Here we search among 12 crystals of three elements for one with a density of 11.742 g/cm³, within 0.200 g/cm³. Each candidate is calculated in turn with PET-OMAD-S in UPET. For every candidate we already know the mean atomic mass, given in the following table.

| candidate | structure | mean atomic mass (u) |
|---|---|---|
| CaTiO3 | Amm2 | 27.2 |
| Li2HfO3 | C2/m | 40.1 |
| TaPC2 | R3m | 59.0 |
| GeSb2Te4 | I-4m2 | 118.1 |
| MgScAu2 | Heusler | 115.8 |
| AlIn3As4 | P-4m2 | 83.9 |
| Ti2SiGe | Pmmm | 49.1 |
| SiGe5Sn2 | Pm | 78.6 |
| NaNbN2 | R-3m | 36.0 |
| AlIn3N4 | Pm-3m | 53.4 |
| InAu2Sn | P-6m2 | 156.9 |
| Zr3Hf4N7 | R-3m | 77.5 |

For crystals of three elements, earlier results suggest that the density is mostly higher where the mean atomic mass is higher. We let this guide the search.

We start with Zr3Hf4N7, which gives 11.149 g/cm³. To bring the result up, we choose AlIn3As4, whose mean atomic mass is higher at 83.9 u. The calculation gives 5.197 g/cm³. With AlIn3As4, the result went away from the target, contrary to the rule of thumb. Clearly the mean atomic mass is not the whole story, but we continue. To bring the result up, we choose InAu2Sn, whose mean atomic mass is higher at 156.9 u. The calculation gives 11.808 g/cm³. Its value matches the target of 11.742 g/cm³ within the tolerance, so this is the crystal the search was meant to find.